Task: among 9 crystals that contain silicon, find one with a longitudinal speed of sound of 8.0 km/s ± 0.1 km/s. Candidates are calculated one by one with PET-OMat-S in UPET. Candidates and their mean atomic masses, known in advance:

| candidate | mean atomic mass (u) |
|---|---|
| SiC2 (P3m1) | 17.37 |
| TiCoRu3Si10 (R3m) | 46.06 |
| Ag3SiP7 (P2_1/m) | 51.68 |
| NbSi2C3 (I-4m2) | 30.85 |
| Ni3PdPt2SiGe2 (Pm) | 94.00 |
| TbIrSi2 (Immm) | 101.83 |
| Pt3IrSi2Ge2 (Pm) | 122.36 |
| Hf3SiN4 (Pm-3m) | 77.45 |
| Ti2V2Si4As3P (I4mm) | 47.14 |

In earlier results for crystals that contain silicon, the longitudinal speed of sound is mostly lower where the mean atomic mass is higher. This was taken as a guide for the search among crystals that contain silicon. First run, Ni3PdPt2SiGe2: longitudinal speed of sound 4.5 km/s. Below target, hence a candidate with a lower mean atomic mass: TiCoRu3Si10 (mean atomic mass 46.06 u) gives 6.4 km/s. To raise the value, NbSi2C3 is calculated (mean atomic mass 30.85 u, lower): 8.0 km/s. With this result the search ends, since this crystal is the one being looked for.